**Tuning the effective hole mass of MoSe2 (R3m) by biaxial strain in the (0001) plane**

The task is to find the biaxial strain in the (0001) plane at which MoSe2 (R3m) has an effective hole mass of 1.021 mₑ, within 0.010 mₑ. The runs use PBE+D3(BJ) in VASP. The calculations can be done at -1.5, -0.75, 0, +0.75 and +1.5 % and at no other setting.

The search begins at 0 %, with a result of 0.885 mₑ. A second run is needed to find the direction, since the value is too low. At −1.5 % it gives 1.017 mₑ. The result is close enough to the target 1.021 mₑ. No further run is needed.